## Screening crystals of space group P4/mmm by volume per atom

Among 13 crystals of space group P4/mmm, we look for one with a volume per atom of 13.5 Å³, to within 0.8 Å³. Each candidate is calculated in turn, with r2SCAN in GPAW. The table below gives the mean atomic mass of each candidate, which is known beforehand.

```json
[
  {"candidate": "HfNbCr2Mo4", "mean atomic mass (u)": 94.9},
  {"candidate": "Fe3Co2Ni", "mean atomic mass (u)": 57.3},
  {"candidate": "BiCl2F", "mean atomic mass (u)": 74.7},
  {"candidate": "K2PtBr4", "mean atomic mass (u)": 84.7},
  {"candidate": "K2PtCl4", "mean atomic mass (u)": 59.3},
  {"candidate": "AgSbSe2", "mean atomic mass (u)": 96.9},
  {"candidate": "Y3InPN3", "mean atomic mass (u)": 56.8},
  {"candidate": "Ba2VInO6", "mean atomic mass (u)": 53.6},
  {"candidate": "LiAsSe2", "mean atomic mass (u)": 60.0},
  {"candidate": "ZrHfRu4Si4", "mean atomic mass (u)": 78.6},
  {"candidate": "Sr2ZrTiO6", "mean atomic mass (u)": 41.0},
  {"candidate": "CdSb", "mean atomic mass (u)": 117.1},
  {"candidate": "Ge2SnSe3", "mean atomic mass (u)": 83.5}
]
```

Among crystals of space group P4/mmm, a higher mean atomic mass mostly goes with a larger volume per atom, according to earlier results. That helps us pick the next candidate.

1. First up is Ge2SnSe3, with a volume per atom of 23.9 Å³.
2. Since the result is above the target, we pick Y3InPN3, with a lower mean atomic mass of 56.8 u. Result: 16.5 Å³.
3. A straight line through the last two results puts the target at a mean atomic mass of about 46.0 u. Of those left, Sr2ZrTiO6 comes nearest (41.0 u), and it gives 13.1 Å³.

So this is the crystal we wanted, and the search ends here.